Which of these 9 films that contain lead reaches a density of states near the Fermi level of 0.580 states/eV per atom, within 0.010 states/eV per atom? We find out by running PBEsol in GPAW on one candidate after another. The table lists the mean nearest-neighbour distance of each candidate, as known from earlier calculations.

```
candidate,crystal structure,film,mean nearest-neighbour distance (Å)
RhPb(10-10),P6/mmm,11.4 Å,2.733
Ge2SnPb(100),Pmn2_1,6.6 Å,2.710
Si5Pb(11-20),P3m1,6.0 Å,2.380
In2TlPb3(010),–,"10 Å, Tl at the surface",3.308
Ge2Sn3Pb(010),Imm2,6.7 Å,2.746
CaCdPb(10-10),P-62m,6.7 Å,3.038
PbBi2(001),–,"7 Å, Bi at the surface",3.428
SnPb(0001),–,"12 Å, Sn at the surface",3.319
Si3Ge3PbC(010),Cm,7.7 Å,2.158
```

For films that contain lead, earlier results suggest a simple rule: a larger mean nearest-neighbour distance mostly means a higher density of states near the Fermi level. We follow it here. Starting with Ge2SnPb(100), we get 0.390 states/eV per atom. The value is too low. Going to a larger mean nearest-neighbour distance, the next candidate is In2TlPb3(010) at 3.308 Å, giving 0.508 states/eV per atom. Since the result is below the target, we pick PbBi2(001), with a larger mean nearest-neighbour distance of 3.428 Å. Result: 0.646 states/eV per atom. Going by a straight line through the last two points, a mean nearest-neighbour distance of about 3.371 Å should hit the target. The nearest candidate left is SnPb(0001) (3.319 Å), giving 0.548 states/eV per atom. Let's close this search. Our rule and the runs so far tell us the right crystal should sit between 3.319 Å and 3.428 Å in mean nearest-neighbour distance. There is no remaining candidate in that interval. Of everything we computed, SnPb(0001) came closest, with 0.548 states/eV per atom.